Screening crystals that contain cobalt for a chosen value of the formation energy

Which of 11 crystals that contain cobalt has a formation energy of 0.48 eV/atom, within 0.03 eV/atom, is settled here by calculating the candidates one after another with LDA in VASP. Earlier calculations give the mean nearest-neighbour distance of each candidate, as listed below.

| candidate | mean nearest-neighbour distance (Å) |
|---|---|
| CoNi2Cu (Cmmm) | 2.430 |
| TiCoNi2Si2 (Pmc2_1) | 2.267 |
| Co2NiRuSi8 (I4/mmm) | 2.307 |
| Co2SiGe (P2_1) | 2.306 |
| MnCo2Ni2W3 (Fmm2) | 2.471 |
| CoRu3 (Pmm2) | 2.544 |
| Fe4CoNiPt2 (R3m) | 2.373 |
| Nb3Co7Mo3 (R3m) | 2.445 |
| CoPd (CsCl type) | 2.530 |
| CoAg (WC type) | 2.641 |
| AlCo6Mo (P4/mmm) | 2.455 |

Earlier results for crystals that contain cobalt show that those with a larger mean nearest-neighbour distance mostly have a higher formation energy. This guides the choice among the candidates. First, Nb3Co7Mo3 is calculated, giving a formation energy of -0.21 eV/atom. The result is too low, so the next candidate should have a larger mean nearest-neighbour distance: CoAg, at 2.641 Å, which gives 0.49 eV/atom. With this result inside the tolerance, the search among crystals ends after two runs.